Candidates: 10 sheets that contain tellurium. Wanted: an interlayer binding energy of 0.565 J/m², tolerance 0.006 J/m². The interlayer binding energy is computed candidate by candidate with PBE+D3(BJ) in Quantum ESPRESSO.

The layer spacing of each candidate is known from earlier calculations. The table below lists them.

| candidate | form | layer spacing (Å) |
|---|---|---|
| Sb2Te2Se | turned 180°, Te over Sb | 9.9840 |
| B2TeS2 | parallel, S over a deeper S | 9.5806 |
| Bi2Te2Se | turned 180°, Te over Bi | 10.1137 |
| Sb2Te3 | parallel, Te over Sb | 10.3394 |
| Bi2Te3 | parallel, Te over a deeper Te | 10.1402 |
| BiSbTe3 | turned 180°, Te over Sb | 10.2635 |
| SnTe2 | parallel, Te over Te | 7.3501 |
| InTe | turned 180°, Te over In | 8.7976 |
| Ge2P2Te | turned 180°, P over a deeper P | 10.3595 |
| Bi2TeSe2 | turned 180°, Se over Te | 9.8768 |

The search relies on earlier results for sheets that contain tellurium. In these, the interlayer binding energy is mostly higher where the layer spacing is larger.

1. Candidate 1 is BiSbTe3. The calculated interlayer binding energy is 0.437 J/m².
2. Too low. So the next pick has a larger layer spacing. Ge2P2Te, with 10.3595 Å, gives 0.562 J/m².

This is the crystal that was looked for. The search ends here.